**Adjustment of thickness of a hydrogen-capped film with (10-10) faces to obtain a given electron affinity in SiC (wurtzite)**

The search described here concerns the thickness of a hydrogen-capped film with (10-10) faces at which the electron affinity of SiC (wurtzite) attains 1.6 eV, allowing a deviation of 0.1 eV. It relies on calculations with rev-vdW-DF2, run in CP2K 2026.2. Structural relaxation preceded these calculations and was performed with PBEsol. Calculations can be performed only at the following settings: 5.3, 8, 10.7 and 13.3 Å.

The search begins at 8 Å, where the result is 2.1 eV.

The value exceeds the target, but one run gives no indication of the direction to take. A second run at 5.3 Å gives 1.6 eV. The result is therefore close enough to the target of 1.6 eV, and the search ends after two runs.